### Finding the right pressure for a chosen lattice parameter c in HfTi2MoN4 (P3m1)

The task is to find the pressure at which HfTi2MoN4 (P3m1) has a lattice parameter c of 10.7184 Å, within 0.0030 Å, using PBE calculations in GPAW 26.7.0. Runs are possible at 0, 1.5, 3, 4.5 and 6 GPa, and at no other settings.

At 0 GPa, the starting point, the result is 10.7352 Å. The result so far is too high, and physics points the way: pressure usually shortens the lattice parameters. Moving accordingly to 3 GPa gives 10.6994 Å.

By a linear estimate from the last two runs, the target lies near 1.4 GPa. The run at 1.5 GPa, the nearest setting available, gives 10.7170 Å. This lands close enough to the target of 10.7184 Å, and the search stops there.